Which of the crystals of four elements has the formation energy we want

The goal is to find, among 11 crystals of four elements, one with a formation energy of -0.61 eV/atom to within 0.09 eV/atom. We compute the formation energy candidate by candidate, using HSE06 in VASP 6.6.1.

Earlier calculations have the volume per atom for all the candidates, listed below.

```
candidate     structure  volume per atom (Å³)
Rh3IrSb4Se4          R3                19.653
In4GeBi2Te        I-42m                35.657
Zn4PC4N7             P1                14.586
ZnAlSbTe            R3m                29.194
LaYAl2O6         P4/mmm                10.348
NaMg4As2P        P4/mmm                23.530
Li8SiSnO8          Amm2                 9.705
MgGeAsP      I2_12_12_1                23.218
Sc3Al4GaN8           Cm                11.881
Sr2YFeO6          Fm-3m                12.931
Cd2CuAg3I8           C2                38.403
```

Going by earlier results for crystals of four elements, those whose volume per atom is larger mostly have a formation energy that is higher. That steers the next pick.

1. The search opens with LaYAl2O6, with a formation energy of -3.44 eV/atom.
2. This undershoots. The search turns to In4GeBi2Te, whose volume per atom is larger at 35.657 Å³. The result is -0.13 eV/atom.
3. Taking a straight line through the last two results, the target lands at a volume per atom near 31.987 Å³, so we try ZnAlSbTe, at 29.194 Å³, and get -0.44 eV/atom.
4. From a straight line through the last two results, we'd want a volume per atom around 25.650 Å³. That points to NaMg4As2P (23.530 Å³), with a result of -0.66 eV/atom.

Here we have it: this crystal is the one we wanted.